The task is to find, among 13 crystals of space group P-43m that contain carbon, one whose bulk modulus is 68 GPa within 4 GPa. Candidates are calculated one by one with PET-MAD-S 1.6, using UPET 0.3.1.

Values of the formation energy, known from earlier calculations, are available for all candidates and are gathered below.

```
candidate,formation energy (eV/atom)
Sn5C3,0.945
Si3SnC4,0.031
Ge7C,0.289
GeSn4C3,0.768
Si4Ge3C,0.185
Si7C,0.166
Zr4GeC3,-0.241
HfTa3C4,-0.340
Ti4GeC3,-0.082
Ge3Sn4C,0.329
Hf3TaC4,-0.487
SiSn3C4,0.537
MgBe7C4,-0.100
```

Within crystals of space group P-43m that contain carbon, earlier results show the bulk modulus mostly falling as the formation energy rises, so that a higher formation energy points to a lower bulk modulus. This guides the selection.

1. The first candidate is Ge7C, whose bulk modulus comes out at 81 GPa.
2. Being too high, the value points to a higher formation energy. Accordingly, Ge3Sn4C (0.329 eV/atom) is calculated next, giving 65 GPa.

With this result inside the tolerance, the search among the crystals stops here.